Calculations with r2SCAN in VASP 6.6.1 are carried out at several settings of biaxial strain in the (010) plane in order to determine where the mean nearest-neighbour distance of In5Ag4Au3 (Cm) reaches 2.791 Å, within 0.001 Å. The set of admissible settings is restricted to -2.25, -1.5, -0.75 and 0 %.

At 0 %, the starting point, the calculation returns 2.802 Å. At this stage the result is too high. It is known that stretching a crystal usually moves its atoms apart. The search therefore moves to -0.75 %, where the calculated value is 2.796 Å.

On a linear estimate from the last two runs, the target lies near -1.37 %. The closest setting available is -1.5 %, and the result there is 2.791 Å. The result matches the target within the tolerance, and the workflow stops after three runs.

The table below lists each of the runs described above in the sequence in which they were carried out.

```
strain (%)  mean nearest-neighbour distance (Å)
0                                         2.802
-0.75                                     2.796
-1.5                                      2.791
```